## Finding the biaxial strain in the (0001) plane that gives Ga5As2P3 (R3m) a chosen volume per atom

Which biaxial strain in the (0001) plane gives Ga5As2P3 (R3m) a volume per atom of 22.3 Å³? A result within 0.1 Å³ counts as a hit. Runs are made with PBE in the unnamed plane-wave code. The runs are limited to -1.2, 0, +1.2 and +2.4 %.

We start at 0 %. The result is 22.0 Å³. The last result was too low. The next step follows from the fact that stretching a crystal usually gives it more volume. We therefore try +1.2 %. The run gives 22.4 Å³. This result matches 22.3 Å³ within the tolerance. So the search is complete. An interpolation between the runs puts exactly 22.3 Å³ at about +0.90 %.